At which pressure does VSnS4 (Cmmm) have a density of 4.143 g/cm³, to within 0.030 g/cm³? Calculations with SevenNet-0 in SevenNet 0.13.0 are used to answer this. Runs are possible only at the following settings: 0, 1.5, 3 and 6 GPa.

At 0 GPa, the first result is 3.903 g/cm³. Our value at this stage is too low, and pressure raises the density. The next setting is therefore 1.5 GPa, with a result of 3.988 g/cm³. The linear estimate through the last two points is about 4.2 GPa. At 3 GPa, the nearest setting available, the result is 4.063 g/cm³. Next, 6 GPa is chosen as the setting nearest to 4.6 GPa, where a straight line through the last two runs meets the target. It gives 4.197 g/cm³. At this point the search stops with no setting inside the tolerance. For the neighbours 3 GPa and 6 GPa the results enclose 4.143 g/cm³, and the nearer one is 6 GPa, with 4.197 g/cm³. Drawing a straight line between the two results gives about 4.8 GPa for the target.

Below, the runs described in this report are given in the order in which they were performed.

```
pressure (GPa)  density (g/cm³)
0                         3.903
1.5                       3.988
3                         4.063
6                         4.197
```